The search concerns 14 crystals of space group P-43m. The aim is to find one with a minimum optical phonon frequency of 48.64 cm⁻¹ ± 3.00 cm⁻¹, calculating the candidates one at a time with LDA in GPAW.

The table lists the mean nearest-neighbour distance of each candidate, taken from earlier calculations.

| candidate | mean nearest-neighbour distance (Å) |
|---|---|
| TaSi3Ge4 | 2.42 |
| NbAg3S4 | 2.38 |
| Na2Mg3Te4 | 2.84 |
| Cu3AsSe4 | 2.35 |
| TiSi3Ge4 | 2.41 |
| Al4AsP3 | 2.37 |
| Cu3SbTe4 | 2.66 |
| Cu3PSe4 | 2.34 |
| InB3N4 | 1.69 |
| In4SbP3 | 2.57 |
| Al3InP4 | 2.38 |
| Na2Ca3Te4 | 3.01 |
| Na2Cd3Te4 | 2.85 |
| Si7Ge | 2.35 |

The choice is guided by earlier results for crystals of space group P-43m. In these, a larger mean nearest-neighbour distance mostly accompanies a lower minimum optical phonon frequency.

1. Al4AsP3 is calculated first and gives a minimum optical phonon frequency of 115.31 cm⁻¹.
2. Since the value is too high, the search moves to a larger mean nearest-neighbour distance. Cu3SbTe4, with 2.66 Å, gives 47.31 cm⁻¹.

The result matches the target of 48.64 cm⁻¹ within the tolerance. This crystal is the one looked for.